We calculate the volume per atom of 10 crystals of three elements one by one with PBE in VASP 6.6.1 until one reaches 19.0 Å³ within 0.4 Å³.

Each candidate comes with a known mean atomic mass, collected in the table below.

```
candidate  structure  mean atomic mass (u)
Li3ZrO         P-3m1                 25.61
GaB2As3       Cmc2_1                 52.68
MgPtS3        P6/mmm                 63.11
LuAl3N4       Pmn2_1                 38.99
RbHO          P2_1/m                 34.16
MgSn2N2         P3m1                 57.95
LiTaO2          Cmmm                 54.97
GaIn3As4       Im-3m                 89.23
Li2Ge2N3      I4/mmm                 28.74
ZnBe4Se         P4mm                 30.07
```

Earlier results for crystals of three elements show that those with a higher mean atomic mass mostly have a larger volume per atom. This guides the choice of candidates.

Our first calculation, for ZnBe4Se, gives a volume per atom of 13.2 Å³. The value falls short of the target, so we move to MgSn2N2, whose mean atomic mass of 57.95 u is higher. It gives 19.1 Å³. The value lies within the tolerance, so this is the crystal in question and no further candidates need checking.